Which of 8 crystals that contain selenium has a minimum direct gap of 0.364 eV, within 0.070 eV? We calculated the minimum direct gap with WC in GPAW, one candidate at a time. The structures entering these calculations had been optimized with r2SCAN.

The mean atomic mass of each candidate is already known and is listed below.

| candidate | structure | mean atomic mass (u) |
|---|---|---|
| GaTlSe2 | I4/mcm | 108 |
| Mg6TeSe3S2 | P3m1 | 48 |
| NaAgSe | I4/mmm | 70 |
| CdSe | wurtzite | 96 |
| Na2TaNbSe6 | R3 | 79 |
| NaHSeO4 | P2_1/c | 24 |
| MgCd6Te6Se | Cm | 110 |
| Al2Se2S | Imm2 | 49 |

Among crystals that contain selenium, a higher mean atomic mass has mostly been found together with a smaller minimum direct gap in earlier results, and the selection of candidates was guided accordingly.

1. The first candidate, Al2Se2S, gives a minimum direct gap of 2.187 eV.
2. To lower the result, we selected a crystal with a higher mean atomic mass: GaTlSe2, at 108 u. Its calculation yields 0.378 eV.

This agrees with the target of 0.364 eV within the tolerance, so this crystal is the one sought, identified after two runs.